We want a volume per atom of 15.18 Å³ for Si2GeC (P3m1), within 0.03 Å³. The setting to change is the biaxial strain in the (10-10) plane. All runs are PET-OMAD-S calculations in UPET. The choice is limited to -2, -1, 0, +1 and +2 %. A run at a setting in between is not possible.

The first run, at 0 %, gives 14.97 Å³.

The last run gives a value that is too low. The next setting follows from the fact that stretching a crystal usually gives it more volume. It is +2 %, and it gives 15.33 Å³.

A linear estimate puts the target at about +1.2 %. We choose the nearest setting, +1 %. The run gives 15.16 Å³.

It is within the tolerance. So three runs were enough to reach the target.